This page records a search for the biaxial strain in the (001) plane that brings the volume per atom of HfGeO4 (I4_1/a) to 9.804 Å³ (tolerance 0.030 Å³), using PET-OMAD-S+D3(BJ) in UPET 0.3.1. I have -3, -1.5, 0, +1.5 and +3 % to choose from when setting up runs, and nothing in between.

Starting at -1.5 %, I get 9.907 Å³. The result so far is too high. Since stretching a crystal usually gives it more volume, I moved to -3 %, which gives 9.740 Å³. Result of the search: no setting fits. 9.804 Å³ falls between the results for the neighbouring settings -3 % and -1.5 %, outside the tolerance of both. Closest is -3 % (9.740 Å³). A straight line through the two results crosses the target at about -2.4 %.